Among 10 point defects in crystals that contain barium, one with a maximum gap near the Fermi level of 2.755 eV is sought. The tolerance is 0.060 eV. Candidates are calculated one after another with PBEsol in SIESTA. Earlier calculations give the distance to the site's neighbours for every candidate. They are listed below.

```
candidate   crystal structure                      defect  mean distance to neighbours (Å)
BaLaAlS4               P2_1/m  Si-doped, cell of 28 atoms                           2.1370
Ba2ZnMoO6               Fm-3m   N-doped, cell of 40 atoms                           1.9345
Ba2H3NO6                P-62m  Sr-doped, cell of 24 atoms                           2.7777
Ba3Zr2O7               I4/mmm                    7.14% Cl                           2.5122
BaWO4                  I4_1/a  Cs-doped, cell of 24 atoms                           2.9116
BaSrHf2O6                Cmmm                     16.7% N                           2.1404
BaZrO3                 I4/mcm                    8.33% Cl                           2.4331
Ba2SrZr3O9             P4/mmm  La-doped, cell of 30 atoms                           2.8798
Ba3Hf2SnO9              P-3m1   N-doped, cell of 30 atoms                           2.1338
Ba2LaNbO6                C2/m   F-doped, cell of 30 atoms                           2.2560
```

The choice of candidates is guided by earlier results. For point defects in crystals that contain barium, those with a larger distance to the site's neighbours mostly have a larger maximum gap near the Fermi level.

Candidate 1 is N-doped Ba2ZnMoO6, with a maximum gap near the Fermi level of 1.627 eV. Too low a value calls for a larger distance to the site's neighbours. The next candidate is BaZrO3 with 8.33% Cl, at 2.4331 Å. The result is 2.778 eV. This is within the tolerance. This crystal is the one sought.